Density of Na3CuI4 (P-43m) as a function of share of Na replaced by Ag

Calculations with PET-MAD-S 1.6 in UPET are used to find the share of Na replaced by Ag at which Na3CuI4 (P-43m) has a density of 4.53 g/cm³, within 0.10 g/cm³. Runs are possible only at the following settings: 0, 33.3, 66.7 and 100 %.

A first run is made at 0 % and gives 3.44 g/cm³. 66.7 % was chosen next and gave 4.83 g/cm³. It was selected because the first run, made at an extreme setting, gave a value that was too low, which leaves only the settings on one side. A run at 33.3 % follows, as the target lies between the results at 0 % and 66.7 %. The value obtained is 4.11 g/cm³. The search ends without a setting being found. The results for 33.3 % and 66.7 %, which are neighbours among the available settings, enclose 4.53 g/cm³, yet both lie outside the tolerance. 66.7 % comes closest, at 4.83 g/cm³. By linear interpolation, 4.53 g/cm³ would be reached at about 53 %.